Aim: find among 14 crystals of space group R3m one whose density is 4.387 g/cm³, within 0.200 g/cm³. Candidates are run one by one with PBEsol in VASP. For guidance, the known mean atomic mass of each candidate:

| candidate | mean atomic mass (u) |
|---|---|
| Ga4In3Sb2As5 | 89 |
| CuGeTeS | 74 |
| TaSi6C7 | 31 |
| Al2Cd3O6 | 44 |
| Cd2Hg3Te2Se3 | 132 |
| MgGeSeC | 47 |
| In3BAs4 | 82 |
| InAg2AuPd | 127 |
| Ti2Mo2C3 | 46 |
| Sc4Al3N7 | 26 |
| Al2Cd4CuIr | 95 |
| ZnCd3Te3S | 102 |
| Al2Cd4AuIr | 112 |
| TiCdSb2 | 101 |

The choice is steered by earlier results for crystals of space group R3m, in which mean atomic mass and density mostly rise together, a higher mean atomic mass going with a higher density.

First up is InAg2AuPd, which gives 12.188 g/cm³. Since that is too high, Sc4Al3N7 is run next for its lower mean atomic mass (26 u). It gives 4.271 g/cm³. This crystal is the one sought, and the search ends.